## Share of Ga replaced by Al as a route to a target effective hole mass in Ga3InP4 (Cm)

Which share of Ga replaced by Al gives Ga3InP4 (Cm) an effective hole mass of 0.21 mₑ, within 0.01 mₑ, is determined here by calculations with PBE in VASP. Runs could be performed at 0, 33.3, 66.7 and 100 % and at no other settings.

Starting at 66.7 %, the value obtained is 0.33 mₑ. With the result too high and no direction yet known, a second run is made at 100 %, giving 0.39 mₑ. A straight line through the last two runs reaches the target at about 0 %. The nearest available setting is 0 %, which gives 0.21 mₑ. The result falls within the tolerance, which concluded the search.

In the table that follows, the runs discussed above are given in chronological order.

| share replaced (%) | hole mass (mₑ) |
|---|---|
| 66.7 | 0.33 |
| 100 | 0.39 |
| 0 | 0.21 |